We look for the biaxial strain in the (001) plane at which Ni7Pd (P2/m) has a density of states near the Fermi level of 1.724 states/eV per atom. A difference of 0.004 states/eV per atom is allowed. The runs use LDA in SIESTA. The structures used here come from an earlier relaxation with PBEsol. We can only run the calculation at -1.5, 0, +1.5 and +3 %. No other settings are available.

We begin with 0 % and obtain 1.697 states/eV per atom. The result is too low, and one run cannot tell us which way to move. At +1.5 % we get 1.725 states/eV per atom. That is within the tolerance, so the search stops here.